Among 11 crystals of space group P3m1, the one with an elastic constant C12 of 33.99 GPa, within 5.00 GPa, is sought. The elastic constant C12 is calculated for one candidate at a time, with PET-OMAD-S in UPET.

The mean nearest-neighbour distance of each candidate is known from earlier calculations. The values are listed below.

| candidate | mean nearest-neighbour distance (Å) |
|---|---|
| Ga3In4BSb8 | 2.58 |
| CuBSe2 | 2.11 |
| ZrTa3Nb4N8 | 2.19 |
| Ga2InBiN2 | 2.15 |
| Si2Ge3C | 2.16 |
| MgZnSe2 | 2.47 |
| Al2GaAs3 | 2.46 |
| Al3Cu3Ir2 | 2.47 |
| Ga2In4As3N3 | 2.21 |
| Ta3VC2N2 | 2.18 |
| Mg2TeS | 2.53 |

Among crystals of space group P3m1, a larger mean nearest-neighbour distance has mostly been found together with a lower elastic constant C12. The choice of candidates is guided by this.

A first calculation is made for Al3Cu3Ir2. It gives 115.26 GPa. This is too high. So a crystal with a larger mean nearest-neighbour distance is taken next: Ga3In4BSb8, with 2.58 Å. It gives 35.05 GPa. The target of 33.99 GPa is met by this crystal. The search stops here.